Among 12 crystals of space group R-3m, one with a maximum zone-centre phonon frequency without LO shift of 164.3 cm⁻¹, within 10.0 cm⁻¹, is sought. Calculations use MACE-MPA-0 in MACE 0.3.16, one candidate per run.

For each candidate, the volume per atom is available from earlier calculations. The values are as follows.

```
candidate,volume per atom (Å³)
NaCrSe2,21.3
Ge3Sn3As8,25.4
InAuS2,24.8
Al2NiAg,14.6
Zr4HfCN4,12.3
Mg5Cd2O7,10.7
Ca2Ga2HgO6,16.9
TiCu,14.5
Zr2TiMo2N5,11.1
In4AsP3,21.7
Cs4HfSnI12,48.8
Cu3AuO2,14.3
```

Among crystals of space group R-3m, a larger volume per atom has mostly gone with a lower maximum zone-centre phonon frequency without LO shift in earlier results. The search uses this to choose candidates. The search starts with InAuS2: maximum zone-centre phonon frequency without LO shift is 384.0 cm⁻¹. The value is too high. Cs4HfSnI12, whose volume per atom is larger at 48.8 Å³, gives 162.7 cm⁻¹. With this result inside the tolerance, this crystal is the answer. The search ends.